Here is our question. Which of 11 antimony-doped crystals has a substitution energy of 6.169 eV, within 0.100 eV? We calculate the substitution energy for one candidate at a time, using MACE-MPA-0 in MACE.

For each candidate, the distance to the site's neighbours has been calculated before. These values are collected below.

| candidate | crystal structure | defect | mean distance to neighbours (Å) |
|---|---|---|---|
| PbF2 | fluorite | Sb-doped, cell of 24 atoms | 2.5033 |
| Mg2SiO4 | spinel | Sb-doped, cell of 56 atoms | 2.2963 |
| Ti2SnC | P6_3/mmc | Sb-doped, cell of 32 atoms | 3.0717 |
| VSe2 | – | Sb-doped, sheet, cell of 36 atoms | 2.6373 |
| Ca3VAs2C | P-6m2 | Sb-doped, cell of 28 atoms | 2.7584 |
| InP | rock salt | Sb-doped, cell of 32 atoms | 2.9246 |
| Cd3Hg3Te4S2 | Pm | Sb-doped, cell of 24 atoms | 2.7996 |
| Si3Ge | P-4m2 | Sb-doped, cell of 32 atoms | 2.5956 |
| W | bcc | Sb-doped, cell of 32 atoms | 2.7988 |
| CdTe | zinc blende | Sb-doped, cell of 32 atoms | 2.7986 |
| GePb | zinc blende | Sb-doped, cell of 32 atoms | 2.9531 |

We can use earlier results for antimony-doped crystals. In these, a larger distance to the site's neighbours usually comes with a lower substitution energy. So the distance to the site's neighbours helps us choose.

The first candidate is Sb-doped GePb. Its substitution energy comes out as -0.312 eV. This result is too low. So we pick a crystal with a smaller distance to the site's neighbours. We choose Sb-doped Mg2SiO4, whose distance to the site's neighbours is 2.2963 Å. It gives 6.103 eV. This crystal is the one we wanted. The search ends after two runs.